**Which of the crystals of space group P3m1 that contain tin has the wanted estimated Vickers hardness**

Here the candidates are 12 crystals of space group P3m1 that contain tin, and the target is an estimated Vickers hardness of 4.93 GPa within 0.20 GPa. We compute it with PET-OMat-S in UPET 0.3.1 for one crystal at a time.

Earlier calculations give the volume per atom of each candidate, as listed in the table below.

```
candidate,volume per atom (Å³)
SiSn2,30.82
SiGeSn2,28.98
Si3GeSn2,25.92
Si4Ge5Sn2C,22.28
Si4GeSn,23.26
Si12SnC3,17.05
Si2SnC3,12.39
Si3GeSnC3,14.24
SiGe3Sn2,27.21
GeSn3C2,20.28
Si2Ge3Sn3,27.30
Ge4SnC,21.81
```

In earlier work on crystals of space group P3m1 that contain tin, crystals with a larger volume per atom mostly had a lower estimated Vickers hardness. We rely on this trend, within crystals of space group P3m1 that contain tin, to pick the next candidate.

1. Starting with SiSn2, we find an estimated Vickers hardness of 4.01 GPa.
2. As the value falls short of the target, the next candidate is chosen with a smaller volume per atom. This is SiGeSn2 (28.98 Å³), which yields 4.76 GPa.

This crystal matches the target of 4.93 GPa, and the search ends after two runs.